The task: among 10 crystals that contain thallium, find one with a density of 5.79 g/cm³, within 0.10 g/cm³. Each candidate takes a PET-MAD-S 1.6 calculation in UPET 0.3.1, run one after another. The mean atomic mass of every candidate is already known:

| candidate | structure | mean atomic mass (u) |
|---|---|---|
| HfTl2As2S6 | P-3 | 84 |
| Na2TlBC2 | P-6m2 | 48 |
| Y3TlP4 | Pm-3m | 74 |
| Tl6I3N | Fm-3m | 162 |
| TaTl3Se4 | I-43m | 139 |
| TlBiSe2 | R-3m | 143 |
| Li2AlTl | Heusler | 61 |
| Tl5CuSe8 | P-42m | 123 |
| TlCu2Se2 | I4/mmm | 98 |
| InTl | R-3m | 160 |

Among crystals that contain thallium, a higher mean atomic mass mostly goes with a higher density, according to earlier results. This helps us choose.

First comes InTl: 9.39 g/cm³. Since the value is too high, the next candidate has a lower mean atomic mass: Na2TlBC2 with 48 u, giving 5.22 g/cm³. A straight line through the last two results puts the target at a mean atomic mass of about 63 u. Of the crystals left, Li2AlTl (61 u) comes nearest, and it gives 5.76 g/cm³. This is the crystal we were looking for.